**A target band gap among crystals that contain zinc**

Here are 12 crystals that contain zinc. We want one whose band gap comes to 0.474 eV, within 0.050 eV. Candidates are calculated one after another with PW91 in GPAW. The crystal structures were relaxed beforehand with PBE.

Each candidate comes with a known mean atomic mass:

\begin{tabular}{lr}
\hline
candidate & mean atomic mass (u) \\
\hline
MgZn2O3 (Imm2) & 34 \\
Zn4Se3S (P-43m) & 66 \\
Mg3Zn4CdO8 (Pm) & 36 \\
ZnPbTeS (Pmmn) & 108 \\
Zn5Hg3S8 (P3m1) & 74 \\
Zn2Hg2Te3Se (Pmm2) & 124 \\
Zn2Ge2Te3Se (P4/mmm) & 92 \\
CdZnS2 (P6\_3mc) & 60 \\
ZnIn2Te4 (I-4) & 115 \\
Zn3HgS4 (P3m1) & 66 \\
Zn3SO2 (Cmc2\_1) & 43 \\
Mg2Zn3Hg3S8 (P3m1) & 69 \\
\hline
\end{tabular}

Among crystals that contain zinc, a higher mean atomic mass usually goes with a smaller band gap. The search uses this as a guide.

First up is Zn3SO2, with a result of 1.234 eV.

The result is too high. The next pick is Zn2Ge2Te3Se, with a higher mean atomic mass of 92 u. It returns 0.000 eV.

The last two results define a straight line. It reaches the target at a mean atomic mass of roughly 73 u. Zn5Hg3S8, at 74 u, is the nearest candidate left, and it gives 0.498 eV.

The result falls within the tolerance. This is the crystal the search set out to find.